The mean nearest-neighbour distance of Mg3ZnO4 (C2/m) should come to 2.063 Å, give or take 0.003 Å. We vary the biaxial strain in the (001) plane and compute the mean nearest-neighbour distance with rigid-ion Morse in LAMMPS. We can only run the calculations at -3.6, -2.4, -1.2 and 0 %.

The first run, at 0 %, gives 2.103 Å.
The current value is too high, and stretching a crystal usually moves its atoms apart. We therefore try -1.2 % and get 2.084 Å.
The linear estimate is about -2.5 %. We use -2.4 %, the nearest setting, and obtain 2.063 Å.
The value is close enough. The search ends after three runs.